### Setting the biaxial strain in the (0001) plane for a target maximum zone-centre phonon frequency without LO shift in Ba4Ta2O9 (P6_3/m)

We look for the biaxial strain in the (0001) plane that gives Ba4Ta2O9 (P6_3/m) a maximum zone-centre phonon frequency without LO shift of 790.81 cm⁻¹, within 2.00 cm⁻¹, using PET-OMAD-S calculations in UPET. The available runs cover -2.4, -1.2, 0, +1.2 and +2.4 % and nothing in between.

Starting from 0 %, the calculation gives 778.21 cm⁻¹. The result lies below the target, and one run cannot tell whether to raise or lower the setting. A second run at +1.2 % probes this and gives 767.72 cm⁻¹. Drawing a straight line through the last two points puts the target near -1.4 %. The closest setting we can use is -1.2 %, and it yields 789.61 cm⁻¹. This lies close enough to the target to end the search.